## Which of the films that contain chlorine has the wanted electron affinity

One at a time, 9 films that contain chlorine are calculated with LDA in GPAW 26.7.0 until one has an electron affinity of 1.463 eV, within 0.200 eV.

Each candidate has a known mean nearest-neighbour distance from earlier calculations. They are as follows.

```
candidate        crystal structure                     film  mean nearest-neighbour distance (Å)
NaTiAsCl(11-20)                R3m                    7.0 Å                                2.565
CsICl2(11-20)                 R-3m                   15.0 Å                                2.765
RbKCl2(110)                 P4/mmm                    6.3 Å                                3.048
LiCl(110)                rock salt                   16.1 Å                                2.428
CsLiGeCl6(111)                   –  11 Å, Li at the surface                                2.426
CsCuGeCl6(111)                   –  11 Å, Cu at the surface                                2.312
Cs2GeCl6(111)                Fm-3m                    5.7 Å                                2.551
Cs2TeCl6(111)                Fm-3m                   17.4 Å                                2.745
KAuCl4(100)                 I4/mcm                    3.5 Å                                2.410
```

Among films that contain chlorine, a larger mean nearest-neighbour distance has mostly gone with a smaller electron affinity in earlier results. The search uses this as a guide, within films that contain chlorine. First candidate: CsLiGeCl6(111). It gives 6.087 eV. Above the target, so the search moves to a larger mean nearest-neighbour distance. RbKCl2(110), with 3.048 Å, gives 1.433 eV. RbKCl2(110) meets the target with 1.433 eV, after two runs.